This section seeks, among 12 crystals of space group P3m1, a crystal whose minimum direct gap equals 1.92 eV to within 0.20 eV, with each candidate calculated in turn using PBE0@PBE as implemented in GPAW 26.7.0. The calculations start from crystal structures that had already been relaxed with PBEsol.

The search can draw on the mean atomic mass, known for every candidate and set out in the table below.

```
candidate   mean atomic mass (u)
Mg3SbP                        45
Ga3InP4                       56
Zn4TeS3                       61
YGaP2                         55
HfSi2GeO8                     36
LiGaS2                        35
AlGa2In3P6                    58
AlGaB2N4                      22
Zn2Cd2SeS3                    66
AlGaInN3                      42
ZrSi7C8                       24
ZnCd5Se4S2                    84
```

Previous results for crystals of space group P3m1 suggest an opposing trend: where the mean atomic mass is higher, the minimum direct gap is mostly smaller, and the search draws on this.

1. Starting with Ga3InP4, the calculation gives a minimum direct gap of 2.38 eV.
2. Since this is too high, a crystal with a higher mean atomic mass is taken next: AlGa2In3P6, with a mean atomic mass of 58 u, which gives 2.23 eV.
3. With the value too high, the next choice is Zn4TeS3, which has a higher mean atomic mass of 61 u and gives 1.87 eV.

The search therefore ends with this crystal, which matches the target of 1.92 eV after three runs.